Among 13 crystals of space group Pmmn, we look for a density of 1.28 g/cm³, within 0.30 g/cm³. Calculations with PBE in the unnamed code handle one candidate at a time.

Before any calculation, the mean atomic mass of every candidate is at hand:

```json
[
  {"candidate": "InCuO", "mean atomic mass (u)": 64.8},
  {"candidate": "Sr2Br", "mean atomic mass (u)": 85.0},
  {"candidate": "Li2H", "mean atomic mass (u)": 5.0},
  {"candidate": "Ti2NiSi3", "mean atomic mass (u)": 39.8},
  {"candidate": "Cd3C", "mean atomic mass (u)": 87.3},
  {"candidate": "KScSe2", "mean atomic mass (u)": 60.5},
  {"candidate": "InSb", "mean atomic mass (u)": 118.3},
  {"candidate": "NaBe3", "mean atomic mass (u)": 12.5},
  {"candidate": "TaAs3", "mean atomic mass (u)": 101.4},
  {"candidate": "Ni2PtSi3", "mean atomic mass (u)": 66.1},
  {"candidate": "SnBi2O5", "mean atomic mass (u)": 77.1},
  {"candidate": "SiB2", "mean atomic mass (u)": 16.6},
  {"candidate": "ZrB2", "mean atomic mass (u)": 37.6}
]
```

In earlier results for crystals of space group Pmmn, those with a higher mean atomic mass mostly had a higher density. This rule shapes which candidate comes next.

First up is TaAs3, with a result of 9.00 g/cm³. This is above the target. A candidate with a lower mean atomic mass should help, and Li2H has one, at 5.0 u. Its result is 0.70 g/cm³. Following a straight line through the last two points leads to a mean atomic mass of about 11.7 u. Among the remaining crystals, NaBe3 is closest, at 12.5 u. It yields 1.34 g/cm³. It lies within the tolerance, so this is the crystal that was sought. The search took three runs.